Choice of the pressure for a wanted mean nearest-neighbour distance in WBiI (P-6m2)

The mean nearest-neighbour distance of WBiI (P-6m2) is to be brought to 2.8592 Å, within 0.0010 Å. The required pressure is found by runs with rev-vdW-DF2, done in VASP. Available settings: 0, 1, 2 and 4 GPa. No other settings can be run.

The starting point is 0 GPa. There, 2.8662 Å is found. 1 GPa is chosen next. The reason is that the current value is too high and pressure usually brings the atoms closer together. The run at 1 GPa gives 2.8599 Å. The tolerance is met, so no further runs are needed.